We want to find the pressure that brings the lattice parameter a of AlGaBN3 (P3m1) to 2.9349 Å, within 0.0030 Å. The lattice parameter a is calculated with PET-MAD-S 1.6, using UPET. The available settings are limited to 0, 4, 8 and 12 GPa, and no runs are possible between or beyond them.

A first run at 0 GPa gives 2.9690 Å. The value so far is too high. Since pressure usually shortens the lattice parameters, the next run moves to 8 GPa, which gives 2.9335 Å. The value falls within the tolerance of the target, which completes the search in two runs. If one interpolates between the runs, the 2.9349 Å mark would be hit at roughly 7.68 GPa.